At which biaxial strain in the (001) plane does the maximum atomic spin moment of FeNi (P4/mmm) come to 2.810 μB, within 0.004 μB? We answer this with calculations using r2SCAN in VASP. Only the settings -4.5, -3, -1.5 and 0 % were available for the calculations.

Our first run is at 0 %, and it comes out at 2.896 μB. Because the starting setting was already at the edge of the range, a result that is too high leaves the search with only one direction to move in. Trying −3 % next gives 2.836 μB.

A linear estimate from the last two runs puts the target near −4.3 %, so we run at −4.5 %, the closest setting available, and get 2.808 μB. That is close enough to the target of 2.810 μB, and the search stops after three runs.